Using PET-OMat-S in UPET, we look for the biaxial strain in the (001) plane that brings the density of TaVH (Cm) to 11.44 g/cm³, within 0.01 g/cm³. You may choose only among -3, -2, -1 and 0 %, since no other settings can be run.

As a starting point, we take -1 %. The result is 11.34 g/cm³. To correct a value that is too low, we use the fact that stretching a crystal usually lowers its density. This leads to -3 %, and the run gives 11.54 g/cm³. Following a straight line through the last two points, the target should lie near -2.0 %. So the next run is at -2 %, the closest setting, and gives 11.44 g/cm³. This meets the tolerance, and the search finishes.